### CsSO2F (Pnma): adjusting the biaxial strain in the (001) plane to set the volume per atom

The question is at which biaxial strain in the (001) plane the volume per atom of CsSO2F (Pnma) reaches 21.67 Å³, within 0.04 Å³. I answered it with PBEsol calculations in Quantum ESPRESSO. Only -3, -2, -1 and 0 % are available as settings for the runs.

Starting at 0 %, the result is 21.95 Å³. So far the value is too high. The next setting follows from the fact that stretching a crystal usually gives it more volume, which points to -2 %. Its result is 21.41 Å³. The straight line through the two most recent points crosses the target at about -1.0 %. Running at -1 %, the nearest option, gives 21.67 Å³. This is within tolerance: 21.67 Å³ at -1 %, against a target of 21.67 Å³, reached in three runs.